This section determines the biaxial strain in the (110) plane at which the maximum zone-centre phonon frequency without LO shift of CsPbBr2Cl (P4/mmm) reaches 184.9 cm⁻¹, within 3.0 cm⁻¹. The question is answered by calculations with LDA in the unnamed code. Results can be obtained at -2, -1, 0, +1 and +2 %, and at no other settings.

At 0 %, the first run produces a value of 152.8 cm⁻¹. The value falls short of the target, but one run gives no indication of the direction to take. A second run at +1 % gives 135.8 cm⁻¹. A linear estimate based on the last two results places the target near -1.9 %. The run is therefore made at -2 %, the closest available setting, and yields 186.9 cm⁻¹. This agrees with the target within the tolerance, so no further calculation is required.